We seek, among 11 films that contain niobium, a crystal whose surface energy equals 1.539 J/m² to within 0.090 J/m², calculating the surface energy of each candidate in turn with the unnamed code using r2SCAN+rVV10. Earlier calculations provide the mean nearest-neighbour distance for every candidate, as summarised below.

```json
[
  {"candidate": "NbVO5(010)", "crystal structure": "Cm", "film": "9.2 Å", "mean nearest-neighbour distance (Å)": 1.7358},
  {"candidate": "Ba2YNbO6(110)", "crystal structure": "Fm-3m", "film": "6.0 Å", "mean nearest-neighbour distance (Å)": 2.1086},
  {"candidate": "LiNbO3(11-20)", "crystal structure": "R3c", "film": "5.1 Å", "mean nearest-neighbour distance (Å)": 1.8513},
  {"candidate": "NbN(11-20)", "crystal structure": "WC type", "film": "11.7 Å", "mean nearest-neighbour distance (Å)": 2.1705},
  {"candidate": "NbAlO4(010)", "crystal structure": "Pbcn", "film": "11.3 Å", "mean nearest-neighbour distance (Å)": 1.8283},
  {"candidate": "Nb2O5(010)", "crystal structure": "Pmmn", "film": "12.9 Å", "mean nearest-neighbour distance (Å)": 1.8588},
  {"candidate": "Nb8In(110)", "crystal structure": "I4/mmm", "film": "6.9 Å", "mean nearest-neighbour distance (Å)": 2.7855},
  {"candidate": "Nb2Ni(100)", "crystal structure": "I4/mcm", "film": "12.3 Å", "mean nearest-neighbour distance (Å)": 2.5355},
  {"candidate": "NbWMo2(010)", "crystal structure": "Cmm2", "film": "9.1 Å", "mean nearest-neighbour distance (Å)": 2.6926},
  {"candidate": "MgNb2S4(001)", "crystal structure": "Pnnm", "film": "8.4 Å", "mean nearest-neighbour distance (Å)": 2.4267},
  {"candidate": "Nb2Al3Cu(10-10)", "crystal structure": "P6_3/mmc", "film": "13.3 Å", "mean nearest-neighbour distance (Å)": 2.5999}
]
```

Earlier results for films that contain niobium show that those with a larger mean nearest-neighbour distance mostly have a higher surface energy, and this trend guided the choice of candidates.

The first candidate is Nb2Ni(100), whose surface energy comes out as 2.964 J/m². Because the last value is too high, LiNbO3(11-20) is chosen next for its smaller mean nearest-neighbour distance of 1.8513 Å, yielding 1.202 J/m². A straight line through the last two results puts the target at a mean nearest-neighbour distance of about 1.9822 Å. Of the remaining candidates, Nb2O5(010) comes nearest with 1.8588 Å, and it gives 0.950 J/m². Contrary to the guiding rule, the result for Nb2O5(010) lies further from the target, so factors other than the mean nearest-neighbour distance also play a part. Because the last value is too low, Ba2YNbO6(110) is chosen next for its larger mean nearest-neighbour distance of 2.1086 Å, yielding 1.520 J/m². The crystal thus satisfies the requirement, and the search concluded after four runs.